Setting the formation energy of Cs2Se3 (Cmc2_1) by variation of share of Cs replaced by K

Target for this series: a formation energy of −0.8062 eV/atom for Cs2Se3 (Cmc2_1), within 0.0020 eV/atom, by adjusting the share of Cs replaced by K. Calculations are done with PBE in VASP 6.6.1. Calculations could be carried out only at the following settings: 0, 25, 50, 75 and 100 %.

Starting at 50 %, the calculation yielded −0.8194 eV/atom.
The value falls short of the target, and one run alone does not indicate the direction. A second run at 100 % gave −0.8063 eV/atom.
This result falls within the accepted tolerance around the target of −0.8062 eV/atom. No further setting was tested.